# The biaxial strain in the (100) plane at which In2O3 (C2/m) reaches a given volume per atom

Using r2SCAN in VASP, we look for the biaxial strain in the (100) plane that gives In2O3 (C2/m) a volume per atom of 13.566 Å³, within 0.030 Å³. Calculations are available only at the following settings: -2, -1, 0, +1 and +2 %.

At 0 %, the starting point, the result is 13.268 Å³. It helps here to recall that stretching a crystal usually gives it more volume. The value obtained so far is too low, so the next run uses +1 %, on the side this indicates, and yields 13.413 Å³. A linear estimate from the last two runs places the target near +2.1 %. We take the nearest available setting, +2 %, and obtain 13.562 Å³. This lies within the tolerance of the target, so the search ends after three runs.